We search for the pressure that sets the density of CdCO3 (R-3c) to 5.317 g/cm³ within 0.030 g/cm³. Each run uses PET-OMAD-S in UPET. Calculations are available only at 0, 3, 6 and 12 GPa.

The initial setting is 12 GPa. It yields 5.563 g/cm³. The result to date is too high. The next step follows from the fact that pressure raises the density. Setting 3 GPa gives 5.163 g/cm³. The last two runs define a straight line. This line meets the target at about 6.5 GPa. We use 6 GPa, the nearest available setting, and obtain 5.305 g/cm³. This agrees with the target within the tolerance, and the search ends.